To locate the biaxial strain in the (001) plane that brings the density of ZrRu (CsCl type) to 9.00 g/cm³ (tolerance 0.04 g/cm³), we carried out a series of WC calculations with SIESTA 5.4.2. Calculations are available only at the following settings: -3, -1.5, 0, +1.5 and +3 %.

At +1.5 %, the calculation gives 9.19 g/cm³.

It is known that stretching a crystal usually lowers its density. As the value so far was too high, the search moved to +3 %, where the result was 9.01 g/cm³.

With the target of 9.00 g/cm³ reproduced within the tolerance, the search is complete.